## Screening crystals that contain rubidium for a particular band gap

One at a time, 11 crystals that contain rubidium are examined with WC in FLEUR to find a crystal whose band gap comes to 3.98 eV, within 0.20 eV. The crystal structures used here had previously been relaxed with PBE.

The mean atomic mass is already known for each candidate and is listed in the following table.

```
candidate         structure  mean atomic mass (u)
Rb2SeBr6              Fm-3m                    81
RbF               CsCl type                    52
Rb2BrCl              P4/mmm                    72
CsRbH2                 R-3m                    55
RbMgF3     cubic perovskite                    33
Rb2TaNbO6             Fm-3m                    54
Rb5ICl4              P4/mmm                    70
RbLuSe2                R-3m                   105
RbGeIBr2             P4/mmm                    89
Cs2Rb2PBr              R-3m                    91
RbPb2PBr2             P-6m2                   115
```

Earlier results for crystals that contain rubidium show that those with a higher mean atomic mass mostly have a smaller band gap, and this guides the choice among the candidates.

1. The first candidate is Cs2Rb2PBr, whose band gap comes out as 0.00 eV.
2. Too low, then. Moving to a lower mean atomic mass leads to RbF (52 u), for which the calculation returns 5.75 eV.
3. A linear estimate from the last two results gives a mean atomic mass of about 64 u. Rb5ICl4 is nearest among those left. Its mean atomic mass is 70 u, and it gives 3.89 eV.

That matches the target of 3.98 eV, so this crystal is the one being looked for.